# The band gap of crystals that contain silicon: a search for a given value

To identify which of 12 crystals that contain silicon reaches a band gap of 5.4 eV within 0.3 eV, the band gap is calculated candidate by candidate with r2SCAN+rVV10 as implemented in the unnamed code.

Known values of the mean atomic mass for the candidates are collected in the following table.

```
candidate  structure  mean atomic mass (u)
MoSi2         P6_222                 50.71
SiO2            C2/c                 20.03
YSi             Cmcm                 58.50
Al2SiO5         Pnnm                 20.26
SiO2        P4_32_12                 20.03
SiO2            Ama2                 20.03
Fe11Si5        Pm-3m                 47.17
SiO2            Imma                 20.03
SiO2             R32                 20.03
HfSiO4      I4_1/amd                 45.10
HfSi            Pnma                103.29
WSi2          I4/mmm                 80.00
```

In earlier results for crystals that contain silicon, crystals with a higher mean atomic mass were mostly found to have a smaller band gap, and this was taken into account in choosing the next candidate.

A value of 6.4 eV is found for the first candidate, SiO2 (Ama2). This result is too high, so a crystal with a higher mean atomic mass is taken next: Al2SiO5, with a mean atomic mass of 20.26 u. It gives 5.5 eV. The target of 5.4 eV is reached within the tolerance, and the search was completed after two runs with this crystal.